## Target maximum zone-centre phonon frequency without LO shift among crystals of space group I4_1/amd

One candidate at a time, LDA calculations in VASP 6.6.1 give the maximum zone-centre phonon frequency without LO shift of 9 crystals of space group I4_1/amd, until one reaches 645.32 cm⁻¹ within 30.00 cm⁻¹.

From earlier calculations, the candidates have the following volumes per atom.

| candidate | volume per atom (Å³) |
|---|---|
| SnO2 | 13.468 |
| CeO2 | 17.349 |
| GeO2 | 10.260 |
| TiO2 | 11.076 |
| Bi | 31.703 |
| Ge | 18.195 |
| LaAsO4 | 14.500 |
| HfO2 | 13.495 |
| ZrO2 | 13.966 |

For crystals of space group I4_1/amd, earlier results show that a larger volume per atom mostly goes with a lower maximum zone-centre phonon frequency without LO shift, and the choice of candidates follows this.

Ge comes first and gives 178.25 cm⁻¹. The result is too low. Next is TiO2, whose volume per atom is smaller (11.076 Å³), giving 642.62 cm⁻¹. TiO2 gives 642.62 cm⁻¹ and so meets the target, after two runs.